This section asks which of 15 crystals that contain iron reaches a density of 9.4 g/cm³, to within 0.2 g/cm³. Candidates are calculated one by one with PBE in VASP.

The following table lists the mean atomic mass, which is known for every candidate.

| candidate | structure | mean atomic mass (u) |
|---|---|---|
| FeO | NiAs type | 35.9 |
| MnFePt | Cm | 102.0 |
| NbMnFe4 | P-6m2 | 61.9 |
| Li3NbFe3O8 | R-3m | 27.3 |
| Fe3Pd2 | P4/mmm | 76.1 |
| Fe4Co3Pd | Cmmm | 63.3 |
| MnFeCo2Ni4 | P-4m2 | 57.9 |
| Fe4Co3Ni3Pd2 | P321 | 65.8 |
| Fe4NiPd2Pt | C2/m | 86.2 |
| Sc3ZrHf2FeTe2 | Amm2 | 99.3 |
| CrFeBAs | Pmn2_1 | 48.4 |
| Fe2Co3Ni3 | R-3m | 58.1 |
| La2TiFeO6 | P4/mmm | 47.8 |
| FeB | Pnma | 33.3 |
| FeWSn2 | P2_1 | 119.3 |

The choice of candidates rests on earlier results for crystals that contain iron. In these, the density is mostly higher where the mean atomic mass is higher.

NbMnFe4 is calculated first. The result is 8.1 g/cm³. Since the result is too low, Fe3Pd2 is chosen next for its higher mean atomic mass of 76.1 u. It yields 9.4 g/cm³. This crystal is therefore the one that was sought.